To see where the density of Ge3Sn3N8 (P-6) comes to 5.787 g/cm³ within 0.020 g/cm³, I varied the biaxial strain in the (0001) plane and calculated each case with PBE in VASP. Of all the settings, only -2.4, -1.2, 0, +1.2 and +2.4 % are open to me for runs.

I began with +2.4 %, which gave 5.325 g/cm³.

The last result was too low, and since stretching a crystal usually lowers its density, +1.2 % was the sensible next setting. That run gave 5.429 g/cm³.

A linear estimate from the two latest runs gives about -2.9 %. The nearest available setting is -2.4 %, and there the result was 5.774 g/cm³.

This meets the target of 5.787 g/cm³ within the tolerance, and I ended the search after three runs.